The aim is to find the pressure at which the density of InCu3O2 (R-3m) reaches 6.78 g/cm³, within 0.04 g/cm³, using PET-OMAD-S calculations in UPET 0.3.1. For now, the runs are limited to the settings 0, 2.5, 5, 7.5 and 10 GPa.

Starting at 10 GPa, the calculation gives 6.95 g/cm³. Our value at this stage is too high, and pressure raises the density. The next setting is therefore 5 GPa, with a result of 6.59 g/cm³. Next, 7.5 GPa is chosen as the setting nearest to 7.6 GPa, where a straight line through the last two runs meets the target. It gives 6.78 g/cm³. With this result inside the tolerance, no further runs are needed.